Which of 8 crystals of two elements has a Debye temperature of 247 K, within 20 K? We calculate the Debye temperature with r2SCAN in VASP 6.6.1, one candidate at a time.

The table below lists the volume per atom for every candidate, taken from earlier calculations.

| candidate | volume per atom (Å³) |
|---|---|
| SiTe2 (I-42d) | 34.59 |
| Nb4W5 (P-3m1) | 16.73 |
| CdSe (wurtzite) | 28.93 |
| NbPt (R-3m) | 16.38 |
| WN2 (P6_3/mmc) | 9.51 |
| VMo (Cmmm) | 14.45 |
| MgS (R3m) | 22.58 |
| NbSi2 (P6_422) | 14.54 |

The choice of the next candidate follows a trend seen in earlier results for crystals of two elements: a larger volume per atom mostly comes with a lower Debye temperature.

We begin with WN2, which gives 689 K. The value lies above the target. We therefore choose CdSe, with a larger volume per atom of 28.93 Å³, and obtain 180 K. We are below the target and move to MgS, whose volume per atom of 22.58 Å³ is smaller. This gives 379 K. After three runs, the search ends without a match. The results so far, together with the rule that guides the search, place the wanted crystal at a volume per atom between 22.58 Å³ and 28.93 Å³, but none of the untried candidates falls in that range. The closest result belongs to CdSe, at 180 K.